Question: at which pressure does the lattice parameter a of Si5SnC6 (C2) come to 9.77 Å, within 0.01 Å? I answer it with LDA calculations in VASP 6.6.1. My choice is limited to 0, 5, 10, 15 and 20 GPa.

Starting point 0 GPa. Result: 9.93 Å.

So far the result is too high. I know that pressure usually shortens the lattice parameters. That points to 5 GPa, and there I got 9.86 Å.

Drawing a straight line through the last two results, I expect the target at about 11.4 GPa. At 10 GPa, the nearest setting, the result is 9.79 Å.

The last step went the right way, only not far enough. At 20 GPa the result is 9.67 Å.

The results at 10 GPa and 20 GPa bracket the target. At 15 GPa, between them, I get 9.73 Å.

I found no setting within the tolerance. Between the neighbours 10 GPa and 15 GPa the result passes 9.77 Å, at about 11.7 GPa if I draw a straight line. The nearer of the two is 10 GPa, with 9.79 Å.